Find the pressure that brings the volume per atom of AlAs (zinc blende) to 22.5 Å³ within 0.1 Å³. Calculations use PBE in Quantum ESPRESSO. Only 0, 1, 2 and 3 GPa may be used as settings for the runs.

A first calculation at 0 GPa yields 23.5 Å³. The current result is too high. Given that pressure lowers the volume per atom, 1 GPa is the sensible next choice, and it yields 23.1 Å³. Continuing in the same direction, at 2 GPa the result is 22.8 Å³. Linearly, the target would lie at about 3.0 GPa. The closest setting available is 3 GPa. It gives 22.5 Å³. That is close enough to the target, so we stop here.